At what biaxial strain in the (100) plane does the band gap of Li2TaNbO6 (Amm2) reach 5.422 eV within 0.004 eV? Runs with HSE06@PBE in GPAW settle this. The calculations rest on structures relaxed earlier with PBEsol. Calculations are available only at -1.5, -0.75, 0, +0.75 and +1.5 %, so the answer must be chosen from these settings.

Starting at 0 % gives 5.399 eV. The result lies below the target, but one run cannot tell which way the setting should move. A run at +1.5 % gives 5.445 eV. The last two points, joined by a straight line, meet the target at roughly +0.75 %. The closest available setting is +0.75 %, with a result of 5.421 eV. At +0.75 %, the result of 5.421 eV is close enough to 5.422 eV. In total the search took three runs.